Calculations with PBE in the unnamed plane-wave code were used to find the pressure at which the shortest interatomic distance of PbS (rock salt) is 2.643 Å, within 0.030 Å. There are no runs outside -2, -1, 0, 3, 30, 50, 75 and 100 GPa, so intermediate settings cannot be checked.

The initial calculation at 3 GPa gives 2.954 Å. The value so far is too high. Since pressure usually brings the atoms closer together, the next setting to try is 100 GPa, which gives 2.479 Å. From a linear estimate the target lies at about 66.5 GPa, so next is 75 GPa, the closest available. It gives 2.540 Å. Fitting a line through the last two results puts the target near 32.8 GPa. I ran the nearest setting, 30 GPa: 2.717 Å. The last two runs, joined by a straight line, reach the target at roughly 48.8 GPa. At 50 GPa, the nearest possible setting, the result is 2.624 Å. That is within the tolerance of the target, so the search stops here after five runs.